**Candidates from crystals that contain aluminium with a prescribed formation energy**

The aim of this search is to identify, among 13 crystals that contain aluminium, one whose formation energy equals -1.0548 eV/atom to within 0.0400 eV/atom. Each candidate was calculated individually with VASP at the PBE+D4 level.

The following table lists, for each candidate, the volume per atom established in earlier calculations.

\begin{tabular}{lrr}
\hline
candidate & structure & volume per atom (Å³) \\
\hline
AlGaIn2O6 & P-6m2 & 11.388 \\
Li2ZnAl & F-43m & 14.479 \\
AlSb & Pa-3 & 26.354 \\
AlBiS3 & P3m1 & 23.595 \\
Li2ZnAl & Pmma & 14.625 \\
AlSb & wurtzite & 29.121 \\
LiAl & Fd-3m & 15.534 \\
Al2SeS & P3m1 & 22.901 \\
AlSb & NiAs type & 22.934 \\
AlSb & zinc blende & 29.130 \\
Al2SeS & P-6m2 & 22.840 \\
AlGaIn2Se6 & P-6m2 & 24.471 \\
AlGaIn2S6 & P-6m2 & 20.724 \\
\hline
\end{tabular}

The choice of the next candidate draws on earlier results for crystals that contain aluminium, in which a larger volume per atom was mostly accompanied by a higher formation energy.

1. We began with AlSb (NiAs type), obtaining a formation energy of 0.0289 eV/atom.
2. This is too high, so a crystal with a smaller volume per atom was chosen next: AlGaIn2O6, with a volume per atom of 11.388 Å³. It gives -2.1012 eV/atom.
3. Joining the last two points by a straight line suggests a volume per atom of roughly 17.060 Å³. We therefore calculated LiAl (15.534 Å³), the closest of those left, obtaining -0.1527 eV/atom.
4. A straight line through the last two results puts the target at a volume per atom of about 13.615 Å³. Of the remaining candidates, Li2ZnAl (F-43m) comes closest (14.479 Å³), and it gives -0.2046 eV/atom.

The search ended without success. Judging from the values already computed and from the rule by which candidates were chosen, a suitable crystal would have its volume per atom in the range 11.388 Å³ to 14.479 Å³. No remaining candidate meets this condition. Of those calculated, Li2ZnAl (F-43m) came closest, at -0.2046 eV/atom.